Among 10 crystals of space group Cm that contain phosphorus, a crystal with a volume per atom of 19.41 Å³, within 0.40 Å³, is sought. The candidates are calculated individually with GFN1-xTB in tblite. The candidates and their mean atomic mass, which is already known, are given below.

```
candidate    mean atomic mass (u)
AlGa6As5P2                  62.99
Al2GaP3                     36.10
Al3InBP5                    36.14
GaB5P2N4                    20.15
AlGa3AsP3                   50.50
Al12Sb2AsP9                 38.37
Ga2AsP                      61.34
Al5Ga3As4P4                 47.98
Al4BP5                      27.36
B3AsPN                      25.39
```

Earlier results for crystals of space group Cm that contain phosphorus show that those with a higher mean atomic mass mostly also have a larger volume per atom. This relation guides the choice of the next candidate.

The search starts with Ga2AsP, and the result is 23.18 Å³. The last value being too high, AlGa3AsP3 follows, with a lower mean atomic mass of 50.50 u. It returns 22.41 Å³. Being too high, the last result points to a lower mean atomic mass. Al3InBP5, with 36.14 u, is calculated next and gives 20.31 Å³. A linear estimate places the target at a mean atomic mass of about 29.99 u. The closest remaining choice, Al4BP5 with 27.36 u, returns 19.43 Å³. With this result inside the tolerance, the crystal is identified and the search stops.